## Screening crystals of three elements for a target effective electron mass

Which crystal should we pick? The candidates are 8 crystals of three elements. The goal is an effective electron mass of 0.39 mₑ, within 0.01 mₑ. We compute the effective electron mass of each candidate separately, with revPBE+D3(BJ) in Quantum ESPRESSO. Keep in mind where the structures come from. They were relaxed earlier with PBEsol.

Before we start, here is the minimum direct gap of each candidate, taken from earlier calculations.

```
candidate	structure	minimum direct gap (eV)
Ga2CS	R3m	1.234
GaAl3N4	P3m1	3.417
GaAlN2	P3m1	2.853
Ga2AsP	Pmn2_1	0.985
Mg2SiO4	spinel	5.187
Ca3SbN	Pm-3m	0.384
Ba2HgO3	C2/c	1.391
AlGa2As3	I-4m2	0.917
```

Among crystals of three elements, a larger minimum direct gap mostly goes with a larger effective electron mass. This guides our choice.

Candidate one is AlGa2As3, with a result of 0.06 mₑ. To bring the value up, the next candidate has a larger minimum direct gap: Mg2SiO4 (5.187 eV). The result is 0.40 mₑ. That does it. Mg2SiO4 gives 0.40 mₑ and meets the target of 0.39 mₑ, after two runs.